A search of crystals of space group P3m1 for a given density of states near the Fermi level

The question in this section is which of 12 crystals of space group P3m1 has a density of states near the Fermi level of 0.551 states/eV per atom, to within 0.030 states/eV per atom. The density of states near the Fermi level was calculated one candidate at a time with PBEsol in VASP. For each of the candidates, the volume per atom is known from previous calculations. These values are given below.

```
candidate  volume per atom (Å³)
Hg2BiI                   33.697
EuSiCO                   15.844
MnCrTeS                  17.097
Si2Ge2SnC                19.169
HfTaC                    14.599
MnFe2Co                   9.914
VMnSbAs                  17.007
Co2AgRh                  12.895
TiRu2MoN4                 9.806
CoIrMo2                  13.877
GeSnPb2                  32.390
GePb5                    37.871
```

Previous results indicate that, for crystals of space group P3m1, those with a larger volume per atom tend to have a lower density of states near the Fermi level. I used this to select the candidates.

1. The first candidate is GePb5, and its density of states near the Fermi level comes out as 0.272 states/eV per atom.
2. As this is too low, a crystal with a smaller volume per atom was needed, and GeSnPb2, at 32.390 Å³, gives 0.578 states/eV per atom.

The result is within the tolerance of the target, which means this is the crystal being looked for. The search took two runs.